The task: find one of 15 crystals of space group Pm whose maximum zone-centre phonon frequency without LO shift is 802.53 cm⁻¹, within 20.00 cm⁻¹. We calculate candidates one by one with MACE-MPA-0 in MACE.

Here is the bulk modulus of each candidate, as known from earlier calculations.

```
candidate	bulk modulus (GPa)
Ni3Pt3Si2Ge	179.00
SiGePb2O8	153.57
Sc4GaIn3N8	173.85
Ga3InSb2P2	53.53
CoPd2PtGe4	134.53
GeSn2N4	129.71
HfTi2NiSi4	153.35
Si2GeSnO8	228.23
Hf2SiGeO8	210.07
Ni3PdPt4Si8	163.32
CoPtRu2Si4	189.13
Sc2AlGa3N6	205.35
Mg2Hg2TeSe3	39.51
Co2NiRuGe4	140.82
Ti4Ni3PdSi4	161.28
```

Earlier data on crystals of space group Pm show a trend. Those with a higher bulk modulus mostly also have a higher maximum zone-centre phonon frequency without LO shift. We let this trend guide the search.

We start with GeSn2N4. The result is 766.42 cm⁻¹.

This is too low. So we pick a crystal with a higher bulk modulus: Co2NiRuGe4, with 140.82 GPa. It gives 257.94 cm⁻¹.

Against expectation, Co2NiRuGe4 takes us further from the target. Other factors besides the bulk modulus matter. We keep searching. We need a higher value, so we move to a higher bulk modulus. Si2GeSnO8 has 228.23 GPa and gives 855.17 cm⁻¹.

We draw a straight line through the last two points. It predicts the target near a bulk modulus of 220.53 GPa. The closest remaining candidate is Hf2SiGeO8 (210.07 GPa). Its result is 815.14 cm⁻¹.

This crystal fits the target of 802.53 cm⁻¹. We end the search here.